Setting thickness of a film with (10-10) faces to reach a chosen surface energy in PdTe2 (CdI2 type)

This brief records a search for the thickness of a film with (10-10) faces that brings the surface energy of PdTe2 (CdI2 type) to 0.265 J/m², to within 0.006 J/m², using PBE as implemented in GPAW. Calculations are available only at the following settings: 7.1, 10.6, 14.2 and 17.7 Å.

At 14.2 Å, the initial calculation yields 0.354 J/m². Being too high, the result calls for a second run to establish the direction. At 17.7 Å, the value is 0.381 J/m². The previous step having gone the wrong way, the run at 10.6 Å, on the opposite side, follows. It returns 0.322 J/m². The last step went in the right direction but not far enough, so 7.1 Å is tried next. It gives 0.264 J/m². The value is sufficiently close to the target of 0.265 J/m², and the search is complete after four runs.